This report covers a search for the biaxial strain in the (001) plane that gives Al2Cu (I4/mcm) a Drude plasma energy of 8.54 eV within 0.01 eV, based on r2SCAN calculations in the unnamed code. The search is confined to 0, +0.8, +1.6 and +2.4 %, since runs are possible at these settings only.

A first run at +0.8 % gives a value of 8.61 eV.

Too high. With one point the trend is unknown, so +2.4 % is tried next, giving 8.54 eV.

That meets the target of 8.54 eV within the set tolerance, so no further runs are needed.